The task here is to find, among 10 crystals of space group Imma that contain oxygen, a crystal whose lattice parameter a is 5.5454 Å within 0.0200 Å. Each candidate is calculated in turn with CHGNet 0.3.0 in the chgnet package.

Before the search begins, the mean atomic mass is known for all candidates. The values are listed below.

| candidate | mean atomic mass (u) |
|---|---|
| MgTiO3 | 24.03 |
| SrHfO3 | 62.82 |
| TiHgO3 | 59.29 |
| TiZnO3 | 32.25 |
| SiO2 | 20.03 |
| ZnFeNiO4 | 34.84 |
| SrZrO3 | 45.37 |
| CdTiO3 | 41.65 |
| SrTiO3 | 36.70 |
| LaTiNO2 | 46.56 |

Among crystals of space group Imma that contain oxygen, a higher mean atomic mass mostly goes with a larger lattice parameter a, as earlier results show. This tells us which candidates to try first. We begin with TiHgO3, whose lattice parameter a comes out at 5.5891 Å. The result lies above the target, and we therefore turn to a crystal with a lower mean atomic mass: LaTiNO2, whose mean atomic mass is 46.56 u. It gives 5.5442 Å. The result agrees with the target within the tolerance, so the search ends with this crystal.